**Minimum direct gap of GeSb2Te2S2 (R3m) as a function of biaxial strain in the (0001) plane**

The task is to determine the biaxial strain in the (0001) plane that brings the minimum direct gap of GeSb2Te2S2 (R3m) to 0.671 eV, allowing a deviation of 0.009 eV. Each run is a rev-vdW-DF2 calculation in Quantum ESPRESSO 7.5. Consider only 0, +1, +2 and +3 %, since runs at any other setting are not possible here.

The run at +3 % returns 0.496 eV.

The first value is too low, and it was obtained at an end of the range. Only one direction is left. Setting +1 % gives 0.610 eV.

A linear estimate based on the last two runs gives about -0.1 %. At 0 %, the nearest available setting, the result is 0.675 eV.

The result is within the tolerance of the target value, so no further run is needed. The search took three runs.